We search among 12 crystals of three elements for one with a band gap of 10.50 eV. A difference of 0.30 eV is allowed. Each candidate is calculated in turn with LC-ωPBE in VASP. The crystal structures were relaxed beforehand with HSE06.

We start from the mean atomic mass, which is known for all candidates:

```
candidate  structure  mean atomic mass (u)
ZnSiO3           R3c                  28.3
MgSiO3          Cmcm                  20.1
ZnPb4Te5        C2/m                 153.2
SnPb5S6         C2/m                 112.3
Ag2GeS3       Cmc2_1                  64.1
HgPb4Te5        C2/m                 166.7
MgGeAs2        I-42d                  61.7
BaSr3O4        Pm-3m                  58.0
SrSnO3          Imma                  50.9
ZnGeO3           R3c                  37.2
Ca2GeO4       I4/mmm                  31.0
Si3Ge3N8          R3                  29.6
```

The mean atomic mass helps us here. In earlier results for crystals of three elements, crystals with a higher mean atomic mass mostly had a smaller band gap.

1. The first candidate is MgSiO3. Its band gap comes out as 13.17 eV.
2. This lies above the target. So we move to a higher mean atomic mass. MgGeAs2 has 61.7 u and gives 5.84 eV.
3. A linear estimate through the two most recent results gives a mean atomic mass of about 35.3 u. Of the candidates still available, ZnGeO3 lies nearest at 37.2 u, and its result is 9.35 eV.
4. Linear estimate puts the mean atomic mass at about 29.2 u, so Si3Ge3N8 (29.6 u) is next. It gives 10.61 eV.

So this is the crystal we were looking for.